We look for the strain along [0001] under uniaxial stress that brings the minimum direct gap of AlGaO3 (R32) to 3.68 eV, allowing a deviation of 0.01 eV. Each run uses PBE in VASP 6.6.1. Runs are possible at 0, +1.2, +2.4 and +3.6 % and at no other setting.

A first run is made at 0 %, and it gives 3.86 eV.

Next comes +2.4 %, which gives 3.68 eV. It is chosen because the first run, made at the extreme setting, gave a value that was too high, so only settings on the opposite side are left to try. That result is close enough to 3.68 eV, and the search stops after two runs.